### Finding a crystal with the wanted band gap among crystals that contain zinc

Out of 12 crystals that contain zinc, I wanted one whose band gap came to 3.7 eV within 0.1 eV. I ran PBEsol calculations in GPAW 26.7.0, one candidate after another. Before these runs, the structures had already been relaxed with LDA.

The table below gives the known mean atomic mass of each candidate.

```
candidate,structure,mean atomic mass (u)
ZnCd3Te2Se2,Cmm2,102
ZnHgF4,Cmmm,57
ZnCd5O6,P-3m1,60
TiZnTeO6,Cm,37
Zn4SeO7,F-43m,38
MgZn3Hg2Se6,P31m,91
MgZn3Sn2Se6,P31m,78
ZnSnP2,Pmn2_1,62
MgZnO2,P3m1,30
MgZn2CdO4,P-4m2,41
MgZnO2,Cm,30
Mg5ZnO6,P-3m1,24
```

Earlier results for crystals that contain zinc showed that those with a higher mean atomic mass mostly had a smaller band gap, so I used that to guide the choice. My first pick was ZnSnP2, with a result of 0.3 eV. Too low, so I moved to a lower mean atomic mass and tried Mg5ZnO6, whose mean atomic mass is 24 u. The result was 3.7 eV. Since that was close enough to 3.7 eV, this crystal was the one sought.